We sought to identify which of 10 crystals of space group P3m1 has an effective hole mass of 1.04 mₑ, to within 0.02 mₑ, by calculating the effective hole mass of one candidate at a time with PBEsol in ABINIT.

For reference, the previously calculated band gap of each candidate is given in the table.

```
candidate   band gap (eV)
Mg2ZnCdSe4          1.197
ZnBeTeSe            1.317
ZnCd5Se4S2          0.574
Mg2ZnCdS4           1.863
MgZn2Se3            1.455
Mg2ZnCdTe4          1.116
MgZn2TeS2           0.426
YScGaN3             0.724
Al2InSb3            0.654
Cs3BiSbBr9          2.100
```

The selection relied on a trend seen in earlier results for crystals of space group P3m1, in which a larger band gap usually accompanies a larger effective hole mass. MgZn2Se3 was calculated first, with an effective hole mass of 0.28 mₑ. The result lies below the target. The next candidate, Cs3BiSbBr9, has a larger band gap (2.100 eV) and gave 1.05 mₑ. This crystal thus satisfies the target of 1.04 mₑ and concludes the search.